For MnCo3 (R-3m), the mean nearest-neighbour distance should reach 2.4136 Å, within 0.0010 Å. The task is to find the biaxial strain in the (0001) plane at which this happens. Each run is a PBEsol calculation in GPAW. The calculations can only be done at -1.5, -1, -0.5 and 0 %.

The first calculation is at 0 %. The result is 2.4241 Å. So far the result is too high. Since stretching a crystal usually moves its atoms apart, the next setting should be -1 %. The run with -1 % gives 2.4043 Å.

I drew a straight line through the last two results. It meets the target at about -0.53 %. The nearest setting is -0.5 %, which gives 2.4142 Å. This value is close enough to 2.4136 Å. No further runs are needed.